**The share of As replaced by P needed for a given mean nearest-neighbour distance of AlInSbAs (R3m)**

To find the share of As replaced by P at which AlInSbAs (R3m) has a mean nearest-neighbour distance of 2.4948 Å within 0.0030 Å, runs at several settings are calculated with SevenNet-l3i5+D3(BJ) in SevenNet 0.13.0. Calculations are available only at 0, 25, 50, 75 and 100 %.

Starting at 50 %, the result is 2.5131 Å.

As the value exceeds the target and the direction is not yet known, the next run is at 100 %. It gives 2.4878 Å.

On a straight line through the last two runs, the target falls at roughly 86 %. The next run is therefore at 75 %, which gives 2.5007 Å.

The settings 75 % and 100 % are neighbours, and the target of 2.4948 Å lies between their results, yet neither result falls within the tolerance. The closer of the two is 75 %, with 2.5007 Å. A straight line between the two results would reach the target at about 86 %.